**Screening crystals that contain molybdenum for a target elastic constant C13**

Among 8 crystals that contain molybdenum, the one with an elastic constant C13 of 48 GPa, within 2 GPa, was sought by calculating one candidate after another with PBE in GPAW. The table below lists the formation energy of each candidate, as known from earlier calculations.

```
candidate        formation energy (eV/atom)
CaMoGeO6 (P312)                      -2.114
MoSi3C4 (P3m1)                        0.020
NbMo2 (I4/mmm)                       -0.113
BaMoGeO6 (P312)                      -2.126
CdMoSnO6 (P312)                      -1.559
ZrMoTe8 (P422)                       -0.346
SrMoGeO6 (P312)                      -2.130
MoSiAs (P4/nmm)                      -0.261
```

Since earlier results for crystals that contain molybdenum mostly pair a higher formation energy with a higher elastic constant C13, candidates were chosen with this in mind.

For CdMoSnO6, the first candidate, the calculated elastic constant C13 is 54 GPa. To bring the value down, the search moves to a lower formation energy and takes CaMoGeO6 (-2.114 eV/atom), which gives 53 GPa. Being too high, the result leads to SrMoGeO6, a candidate with a lower formation energy of -2.130 eV/atom. Its calculation gives 50 GPa. This is the crystal that was sought, and the search ends here.